## Picking a crystal from crystals of space group I-42d by its band gap

I looked for a crystal among 10 crystals of space group I-42d with a band gap of 1.26 eV, give or take 0.08 eV. Each candidate was calculated in turn with LDA in VASP. Structure relaxation was done earlier with r2SCAN, and I kept those structures here.

This table gives the mean atomic mass of each candidate, known before the search.

| candidate | mean atomic mass (u) |
|---|---|
| CdGeAs2 | 84 |
| CaSiP2 | 33 |
| InCuTe2 | 108 |
| ScCuTe2 | 91 |
| CdSiP2 | 51 |
| AgAsN2 | 53 |
| TlCuTe2 | 131 |
| MgSiAs2 | 51 |
| Ge2SiN4 | 33 |
| LiInS2 | 46 |

Among crystals of space group I-42d, a higher mean atomic mass has mostly gone with a smaller band gap in earlier results, so I let that guide which candidate to try.

I started with Ge2SiN4, which gives 2.69 eV.

Above the target, so I went to a higher mean atomic mass. CdGeAs2 (84 u) gives 0.00 eV.

The linear estimate from the last two points gives a mean atomic mass of about 60 u. Of the remaining crystals, AgAsN2 comes closest at 53 u, with 0.47 eV.

Too low. I moved to LiInS2, whose mean atomic mass is lower at 46 u, and got 2.04 eV.

That is too high, so next is a crystal with a higher mean atomic mass: CdSiP2, with 51 u. It gives 1.24 eV.

This is the crystal I was looking for, so the search ends here.